Which of 16 crystals that contain hydrogen has a longitudinal speed of sound of 3.730 km/s, within 0.070 km/s? The longitudinal speed of sound is calculated for one candidate at a time with SevenNet-0 in SevenNet 0.13.0.

The candidates and their volumes per atom from earlier calculations are listed in the table.

| candidate | structure | volume per atom (Å³) |
|---|---|---|
| Mg3CdH6F2 | Amm2 | 11.383 |
| CsKHfH6O6 | R3 | 12.216 |
| SrAs2H4O8 | P-1 | 12.371 |
| AgHF2 | R-3m | 14.482 |
| NaAgPdH4 | I-4m2 | 11.263 |
| ThCo2H2 | P6/mmm | 11.674 |
| RbMnH3 | cubic perovskite | 12.691 |
| NaSn2HO5 | Cm | 13.724 |
| NaHO | Pbcm | 10.075 |
| LuHS | P4/nmm | 14.428 |
| ThNi2H2 | P6/mmm | 11.434 |
| CsMnH3 | cubic perovskite | 13.633 |
| BaInH3 | cubic perovskite | 16.021 |
| CsRb3H2Br2 | I4/mmm | 41.590 |
| Li8H6BrClO6 | Pm | 11.963 |
| BaSrPb2HF7 | Amm2 | 18.114 |

For crystals that contain hydrogen, earlier results link volume per atom and longitudinal speed of sound. A larger volume per atom usually comes with a lower longitudinal speed of sound. The next candidate is chosen on this basis.

NaSn2HO5 goes first and gives 4.294 km/s. That is too high. The next candidate has a larger volume per atom. It is BaSrPb2HF7, at 18.114 Å³, and it gives 3.718 km/s. This is the crystal that was sought. The search ends.